Among 8 crystals of four elements, one with an effective hole mass of 0.614 mₑ is wanted. Results within 0.010 mₑ count as a match. The effective hole mass comes from PBEsol+U calculations in Quantum ESPRESSO, done for one candidate after another. The atomic positions and cells were relaxed with PBE beforehand. For each candidate, the band gap is already known from earlier work. The table shows these values.

```
candidate	structure	band gap (eV)
MgZn2CdO4	Pm	0.810
HfTiPb2O6	Imm2	2.669
HfTiPb2O6	P4mm	2.427
ZrHfPb2O6	P4mm	2.160
TiSnPb2O6	Imm2	2.431
Ba2SrTi3O9	P4mm	2.044
Ti2GePbO6	I4mm	2.066
ZrTiPb2O6	Imm2	2.671
```

We use a trend to guide the search. For crystals of four elements, earlier results link a larger band gap to a smaller effective hole mass in most cases.

1. First, HfTiPb2O6 (P4mm) is calculated. The result is 0.547 mₑ.
2. This is too low. The next choice is Ti2GePbO6, which has a smaller band gap of 2.066 eV. Its result is 0.844 mₑ.
3. The value lies above the target. A crystal with a larger band gap is therefore next. This is ZrHfPb2O6, at 2.160 eV. The result is 0.614 mₑ.

This crystal meets the target. No further candidates need to be checked.